To find, among 9 crystals that contain phosphorus, the one with a Debye temperature of 320 K, within 10 K, I calculated the candidates one by one using PBEsol in VASP.

From earlier calculations, the mean nearest-neighbour distance of each candidate is already known, as the table below shows.

| candidate | mean nearest-neighbour distance (Å) |
|---|---|
| GaP (zinc blende) | 2.354 |
| Ga3AsP2 (P3m1) | 2.368 |
| NaLi5P2 (P3m1) | 2.513 |
| Rb4HgP2 (R-3m) | 2.974 |
| Cu3PSe4 (P-43m) | 2.353 |
| SrCa2P2 (P-3m1) | 2.897 |
| In2SbP (P-4m2) | 2.642 |
| Al3Ga3Sb2As3P (P31m) | 2.447 |
| AgPO3 (Fd-3m) | 1.854 |

The choice was guided by earlier results for crystals that contain phosphorus, where those with a larger mean nearest-neighbour distance mostly have a lower Debye temperature.

I started with Rb4HgP2, whose Debye temperature came out at 142 K.

Being too low, the result pointed to a crystal with a smaller mean nearest-neighbour distance. That was NaLi5P2, at 2.513 Å, with a result of 549 K.

From a straight line through the last two results I estimated a mean nearest-neighbour distance of about 2.772 Å, and SrCa2P2, at 2.897 Å, was the closest one still untried. Its result was 322 K.

That makes this crystal the one being looked for, and the search stops here.